The task is to find, among 10 crystals that contain zirconium, one with a volume per atom of 15.444 Å³ within 0.500 Å³. The volume per atom is calculated with SevenNet-0 in SevenNet 0.13.0, candidate by candidate.

The mean atomic mass is available for all candidates:

```
candidate            mean atomic mass (u)
BaSrZrNbO6 (F-43m)                  50.51
Zr3HfSe8 (P-42m)                    90.33
ZrHfNb2O8 (C222)                    48.63
SrZrC4 (C2/m)                       37.81
ZrTiTaNiSi4 (Pm)                    61.38
Cs2ZrI6 (Fm-3m)                    124.27
Zr2HfTiO8 (R3m)                     44.73
Mg2ZrSiO6 (R3)                      26.39
Zr2N2O (I4/mmm)                     45.29
Zr3Co3Si2Ge (P-62m)                 64.36
```

Earlier results for crystals that contain zirconium show that those with a higher mean atomic mass mostly have a larger volume per atom. This guides the choice. The first calculation, for Zr2HfTiO8, gives 10.779 Å³. Since the value is too low, we pick ZrTiTaNiSi4, whose mean atomic mass is higher at 61.38 u. The result is 15.742 Å³. That matches the target of 15.444 Å³, so this crystal is the one sought. The search ends after two runs.